We search 10 sulfur-doped crystals for one whose change in volume per atom equals 2.87 % within 0.10 %. Each candidate in turn gets a calculation with r2SCAN in the unnamed code.

Earlier calculations give the distance to the site's neighbours of each candidate, as the following table lists.

| candidate | crystal structure | defect | mean distance to neighbours (Å) |
|---|---|---|---|
| Ta2VO6 | P4_2/mnm | S-doped, cell of 36 atoms | 2.313 |
| PdTe2 | CdI2 type | S-doped, cell of 54 atoms | 2.499 |
| AlInAsP | R3m | S-doped, +3% biaxial strain in the (0001) plane, cell of 28 atoms | 2.617 |
| Ag4TeSe5 | I4/m | S-doped, cell of 30 atoms | 2.751 |
| Cd2Si2As3P | C2 | S-doped, cell of 32 atoms | 2.513 |
| Nb4WCN4 | P3m1 | S-doped, cell of 40 atoms | 2.341 |
| ZrTi3O8 | C222 | S-doped, cell of 36 atoms | 2.380 |
| Si6GeC5 | Cm | S-doped, cell of 36 atoms | 2.158 |
| Ac2BrClO2 | P4mm | S-doped, cell of 24 atoms | 3.638 |
| GaAlP2 | R3m | S-doped, cell of 28 atoms | 2.458 |

Earlier results for sulfur-doped crystals guide the search. In these crystals, the change in volume per atom is mostly smaller when the distance to the site's neighbours is larger.

For S-doped PdTe2, the first candidate, the calculated change in volume per atom is -0.64 %.

Since the value is too low, we choose S-doped Si6GeC5, with a smaller distance to the site's neighbours of 2.158 Å. The calculation gives 3.65 %.

From a straight line through the last two results, the target corresponds to a distance to the site's neighbours of about 2.220 Å. Of the crystals left, S-doped Ta2VO6 (2.313 Å) fits best and returns 2.83 %.

That matches the target of 2.87 %, and the search stops after three runs.